Goal: a Debye temperature of 369.2 K, with a tolerance of 10.0 K. Candidates: 12 crystals of space group R3m. Method: PET-OMAD-S in UPET, one crystal per run. Below, the mean nearest-neighbour distance of each candidate, taken from earlier calculations.

```
candidate	mean nearest-neighbour distance (Å)
CdHgS2	2.53
ZnHgSeS	2.43
Be3CdSe3S	2.24
AlIn6Sb7	2.79
Mg2ZnCd4Se7	2.57
VWAsC	2.21
Ga2In5N7	2.07
Ta3Al2Si2C3	2.23
AlGa3SbP3	2.38
Al4InP5	2.38
LuScPt2Bi2	2.79
Ga4SbAs2P	2.44
```

Earlier results for crystals of space group R3m show that a larger mean nearest-neighbour distance mostly goes with a lower Debye temperature. This guides the choice.

Starting with Ga4SbAs2P gives 302.3 K.

Below target, so Be3CdSe3S is chosen for its smaller mean nearest-neighbour distance of 2.24 Å. It yields 346.1 K.

The last two points suggest, on a straight line, a mean nearest-neighbour distance of about 2.13 Å. With 2.07 Å, Ga2In5N7 is the closest remaining choice, giving 400.1 K.

A straight line through the last two results puts the target at a mean nearest-neighbour distance of about 2.17 Å. Closest among those left is VWAsC (2.21 Å), which gives 368.3 K.

That matches 369.2 K within the tolerance, so this is the crystal.